This report covers a search among 13 films with (010) faces for an ionisation energy of 5.831 eV within 0.100 eV. Each candidate is calculated separately with PBEsol in GPAW. The crystal structures were relaxed with r2SCAN beforehand. Earlier calculations give the following values of band gap for the candidates.

```
candidate         crystal structure              film  band gap (eV)
Zn2BeTeS2(010)                 Imm2             3.9 Å          2.147
TiO2(010)                      Pbca            13.8 Å          2.161
Al2GaAsP2(010)                 Imm2             5.9 Å          0.376
BiSeI(010)                     Pnma             4.2 Å          2.068
SiGeO4(010)                      Pc            21.2 Å          3.205
GaInTeS2(010)                  Imm2             7.5 Å          1.891
Al2InBi2As(010)                  Cm             4.5 Å          1.297
Ta2O5(010)                     Cmmm            13.1 Å          0.734
BeCd4Te3Se2(010)                 Cm             4.3 Å          2.336
ZrHfTi2O8(010)                 Imm2            10.1 Å          1.824
Si2N2O(010)                  Cmc2_1            11.1 Å          3.260
Si3Sn(010)                     Fmm2  19.3 Å, H-capped          0.335
Cd3SeS2(010)                   Imm2            12.6 Å          1.230
```

The choice of candidates follows a trend seen earlier for films with (010) faces. Where the band gap is larger, the ionisation energy is mostly higher as well.

First candidate: Si2N2O(010). Calculated ionisation energy: 6.360 eV.

Above target. The next candidate, SiGeO4(010), has a smaller band gap of 3.205 eV and returns 7.686 eV.

SiGeO4(010) deviates from the expected trend: its value moved away from the target. Band gap alone does not determine the outcome. Continuing. Since the result is above target, ZrHfTi2O8(010) is chosen for its smaller band gap of 1.824 eV. It gives 7.126 eV.

The result is too high. Ta2O5(010), with a smaller band gap (0.734 eV), follows and gives 5.662 eV.

The result is too low. Cd3SeS2(010), with a larger band gap (1.230 eV), follows and gives 5.854 eV.

That matches the target of 5.831 eV, so this crystal is the one sought. The search is complete after five runs.